The question is which of 17 crystals of space group Cm that contain nitrogen has a band gap of 0.93 eV, to within 0.20 eV. We answer it with G0W0@PBE calculations in VASP 6.6.1, one candidate at a time. Before these calculations, the crystal structures are relaxed with PBEsol. Each candidate's mean atomic mass, known in advance, appears in the table below.

```
candidate     mean atomic mass (u)
AlGa2B3N6                    23.57
B2PN                         16.65
Al3Ga2InN6                   34.94
Ga2InBN4                     40.14
YAlGaN3                      37.94
GaInBN3                      39.56
Sc2AlGa3P3N3                 38.42
NaLiSi4N6                    18.86
GaInN2                       53.14
ScAl3Ga2N6                   29.12
Sc4AlGaN6                    30.05
GaPN2O                       28.94
HfGeSn2N4                    68.07
B2AsN                        27.64
AlGaPN                       35.42
InAlN2                       42.45
YAlGaInN4                    44.56
```

We rely on earlier results for crystals of space group Cm that contain nitrogen, in which a higher mean atomic mass mostly accompanies a smaller band gap, to select among the candidates.

1. A first calculation for InAlN2 gives 2.39 eV.
2. Since the result is too high, the next candidate has a higher mean atomic mass. For YAlGaInN4 (44.56 u), we obtain 2.07 eV.
3. Being above the target, this points to a crystal with a higher mean atomic mass, and GaInN2, at 53.14 u, yields 1.06 eV.

The result identifies this crystal as the one sought.